Our question concerns Li2O (antifluorite): for which pressure is its minimum direct gap equal to 6.977 eV, within a tolerance of 0.060 eV? We answer it by calculation, using VASP with r2SCAN. In the present case, a calculation can be run at 0, 4, 8, 12 and 16 GPa only.

A first calculation is made at 0 GPa. The result is 6.355 eV.
With the first run at an end of the range and its result too low, the remaining candidates lie on one side. 4 GPa is run next and gives 6.711 eV.
If we draw a straight line through the last two runs, it meets the target at roughly 7.0 GPa. We therefore take the nearest available setting, 8 GPa, and obtain 7.000 eV.
The result meets the target of 6.977 eV within the tolerance, and no further runs are needed.